Of 11 crystals of space group R3m, one with a transverse speed of sound of 2.899 km/s, within 0.090 km/s, is sought. Each candidate is calculated in turn with LDA in CP2K. The mean atomic mass of each candidate is already known:

\begin{tabular}{lr}
\hline
candidate & mean atomic mass (u) \\
\hline
BiPTe2S & 105.4 \\
Si7Sn3 & 55.3 \\
AlGaIn2Sb4 & 101.7 \\
Al2AsP & 40.0 \\
InBP2 & 46.9 \\
Cs2CdSeSO6 & 53.2 \\
AlBP2 & 24.9 \\
Cd2TeS & 96.1 \\
Zn2TeS & 72.6 \\
Ge5Sn2C & 76.6 \\
Hg2TeS & 140.2 \\
\hline
\end{tabular}

The choice is guided by earlier results for crystals of space group R3m, in which those with a higher mean atomic mass mostly have a lower transverse speed of sound.

Starting with Si7Sn3, the transverse speed of sound comes out as 3.570 km/s.

Too high, so a crystal with a higher mean atomic mass is next: Ge5Sn2C, with mean atomic mass 76.6 u. It gives 2.895 km/s.

The result matches the target 2.899 km/s, so this is the crystal looked for. The search stops after two runs.